This work finds, by r2SCAN+rVV10 calculations with VASP, the biaxial strain in the (0001) plane for which the density of SiC (P-6m2) equals 2.231 g/cm³ to within 0.007 g/cm³. Runs are available at 0, +1.2, +2.4 and +3.6 % and at no intermediate values.

Starting from 0 %, the result is 2.376 g/cm³. The value so far is too high. Since stretching a crystal usually lowers its density, the next run uses +1.2 % and gives 2.324 g/cm³. The linear estimate from the last two runs is about +3.3 %. At +3.6 %, nearest to it, the result is 2.229 g/cm³. This value is within the tolerance, and the search stops here after three runs.